For Au (fcc), we look for the pressure that brings the product of resistivity and mean free path to 8.285 ×10⁻¹⁶ Ω m², allowing a tolerance of 0.010 ×10⁻¹⁶ Ω m². Each run is a PBE calculation in FLEUR. The crystal structures were not relaxed with the same method. That step had already been done with PBEsol. Keep in mind that runs are possible at 0, 2, 4 and 8 GPa and at no other settings.

We start with 0 GPa and obtain 8.347 ×10⁻¹⁶ Ω m².
Too high at the first, end-of-range setting. That leaves settings on one side only. The next, 4 GPa, gives 8.234 ×10⁻¹⁶ Ω m².
If we draw a straight line through the last two results, it meets the target near 2.2 GPa. We therefore run at 2 GPa, the closest available setting, and obtain 8.287 ×10⁻¹⁶ Ω m².
With this, the target of 8.285 ×10⁻¹⁶ Ω m² is met within the tolerance, and we stop.